**Finding the biaxial strain in the (110) plane that gives Sr3Fe2O6 (I4/mmm) a chosen strain normal to the plane**

At which biaxial strain in the (110) plane does the strain normal to the plane of Sr3Fe2O6 (I4/mmm) reach −0.524 %, within 0.100 %? Calculations with PET-OMat-S in UPET 0.3.1 answer this. A run can be set up at -2.4, -1.2, +1.2 and +2.4 %, but not at any other setting.

The first run, at −1.2 %, gives 0.589 %. The current result is too high, and a crystal that is stretched in a plane usually gets thinner across it. The search therefore continues with +2.4 %, which gives −1.069 %.

A straight line through the last two runs reaches the target at about +1.2 %. The nearest available setting is +1.2 %, which gives −0.551 %. That meets the target within the tolerance, so the search finishes with three runs.